Determination of the biaxial strain in the (010) plane at which Fe2CoPd (Cmmm) attains a target density

The aim was to find the biaxial strain in the (010) plane for which the density of Fe2CoPd (Cmmm) equals 9.544 g/cm³ to within 0.004 g/cm³. To this end, PBEsol calculations were run with VASP 6.6.1. Calculations can be performed only at the following settings: -1, 0, +1 and +2 %.

A first calculation was made at 0 %, yielding 9.513 g/cm³. So far the result is too low. It is known that stretching a crystal usually lowers its density. Accordingly, -1 % is chosen as the next setting, and 9.546 g/cm³ is obtained. This lies within the tolerance, and the search is ended. An exact value of 9.544 g/cm³ would, by interpolation between the runs, correspond to about -0.94 %.